Out of 11 crystals of space group Cmcm, I wanted one whose minimum direct gap came to 0.916 eV within 0.200 eV. I ran optB88-vdW calculations in SIESTA, one candidate after another.

Earlier calculations had given the mean nearest-neighbour distance for every candidate, listed below.

| candidate | mean nearest-neighbour distance (Å) |
|---|---|
| Hf3N2O3 | 2.10 |
| MgGeO3 | 1.97 |
| LiTaO3 | 1.91 |
| SnS | 2.65 |
| MgZnHF3 | 1.86 |
| PbSe | 2.89 |
| Ti3N2O3 | 1.97 |
| MgHgHF3 | 1.85 |
| MgCdHF3 | 1.91 |
| K2CuAs | 2.87 |
| Zr3N2O3 | 2.12 |

For crystals of space group Cmcm, a larger mean nearest-neighbour distance had mostly gone with a smaller minimum direct gap in earlier results. I chose candidates with that in mind. The first candidate was MgZnHF3, and its minimum direct gap came out as 5.556 eV. Too high, so I moved to a larger mean nearest-neighbour distance and tried PbSe, whose mean nearest-neighbour distance is 2.89 Å. The result was 0.914 eV. Since that was close enough to 0.916 eV, this crystal was the one sought.